Question: at which pressure does the density of Ir (fcc) reach 22.506 g/cm³, within 0.040 g/cm³? Answered by calculations with PET-MAD-S 1.6 in UPET. The calculations can be done at 0, 2.5, 5 and 10 GPa and at no other settings.

Initial setting 0 GPa. Result: 22.329 g/cm³. Value too low at this point. Because pressure raises the density, the correction points toward 5 GPa. Run at 5 GPa: 22.731 g/cm³. From a linear estimate through the last two points, the target lies at about 2.2 GPa. The nearest setting available is 2.5 GPa, which gives 22.533 g/cm³. That meets the target 22.506 g/cm³ within tolerance. Search stopped after three runs.